# Matching a required longitudinal speed of sound within a set of crystals that contain aluminium

This entry documents a search among 13 crystals that contain aluminium for a longitudinal speed of sound of 6.02 km/s (tolerance 0.10 km/s), evaluating candidates individually with PBEsol in GPAW.

The table below lists, for each candidate, the volume per atom obtained in earlier calculations.

\begin{tabular}{lr}
\hline
candidate & volume per atom (Å³) \\
\hline
Sc3AlN4 (Pm-3m) & 10.566 \\
Al4SbAsP2 (Pmm2) & 23.046 \\
LiAl (Fd-3m) & 15.931 \\
AlNO4 (P2\_1) & 11.097 \\
Mg2AlAgSe4 (I-42m) & 25.118 \\
ZnAlSbTe (R3m) & 28.472 \\
Al2Ru (antifluorite) & 16.425 \\
TiAlWMo (P4mm) & 15.461 \\
Al2In2Sb3P (Pmm2) & 29.060 \\
Al2BAsP2 (I-4m2) & 18.003 \\
Al2SbAs (Pmn2\_1) & 25.866 \\
AlSbO4 (I-4) & 19.088 \\
Al2InSb3 (I-4m2) & 30.708 \\
\hline
\end{tabular}

For crystals that contain aluminium, earlier results indicate that volume per atom and longitudinal speed of sound mostly move in opposite directions. Candidates with a larger volume per atom are therefore expected to have a lower longitudinal speed of sound.

1. LiAl is taken first. Its longitudinal speed of sound comes out as 7.37 km/s.
2. The value is above the target. Next comes a crystal with a larger volume per atom: AlSbO4, at 19.088 Å³. Its result is 3.24 km/s.
3. A linear estimate from the last two results places the target near a volume per atom of 16.963 Å³. The closest remaining candidate is Al2Ru, at 16.425 Å³, which yields 6.04 km/s.

This crystal is the one that was sought, and the search ends here.